## Finding a target minimum direct gap among crystals that contain arsenic

Sought is a crystal among 14 crystals that contain arsenic whose minimum direct gap is 1.11 eV (within 0.08 eV). Candidates are calculated one after the other with PBE, using SIESTA. The calculations were done on structures that had previously been relaxed with LDA.

Already available for all candidates is the mean atomic mass, as listed below.

```
candidate      structure  mean atomic mass (u)
Al4Sb2AsP           Ama2                    57
WAs2O7            P2_1/c                    45
Ga3AlAs4              Cm                    67
Ba6Na2BiAsO12        R-3                    61
AlIn4As2P3           R3m                    73
Ga4Sb2AsP           Ama2                    79
Al3BAs4              R3m                    49
K5AuAsP           P6_3mc                    62
Ga2AsP               R3m                    61
In5As4P              I-4                    90
Ga5As4P              I-4                    68
B3SbAs2             Imm2                    51
Al4InSbAs4          Imm2                    64
B6Sb5As             P3m1                    62
```

Earlier results for crystals that contain arsenic show that those with a higher mean atomic mass mostly have a smaller minimum direct gap. This was used to guide the choice of candidates. A first calculation for WAs2O7 yields 2.76 eV. Since the value is too high, a higher mean atomic mass is looked for. AlIn4As2P3 (73 u) is chosen and gives 0.76 eV. The linear estimate from the last two results is a mean atomic mass of about 68 u. The remaining candidate nearest to that is Ga5As4P, at 68 u, and it gave 1.16 eV. The search is complete at this point. The crystal sought is this one, found after three runs.